The task is to find, among 8 crystals of three elements, a crystal with an effective hole mass of 0.77 mₑ, within 0.06 mₑ. Candidates are calculated one after another with PBE+D3(BJ) in VASP 6.6.1.

The table below lists the band gap of every candidate, taken from earlier calculations.

```
candidate          band gap (eV)
TaReS4 (Pm)                0.589
Hf3SeS5 (R3)               0.761
Hg2PbI6 (R3m)              1.114
BiSbBr6 (C2)               2.285
Ga8TeSe7 (P3m1)            0.526
WMo3S8 (P6_3/mmc)          0.779
CdPtCl6 (R-3m)             1.672
W2Se3S (C2/m)              0.815
```

The choice is guided by earlier results for crystals of three elements, which show that those with a larger band gap mostly have a larger effective hole mass.

For Ga8TeSe7, taken first, the result is 0.27 mₑ.

The result falls short of the target. The next candidate therefore has a larger band gap: W2Se3S (0.815 eV), which gives 0.81 mₑ.

With this value the target of 0.77 mₑ is met within the tolerance, and this crystal is taken as the one sought.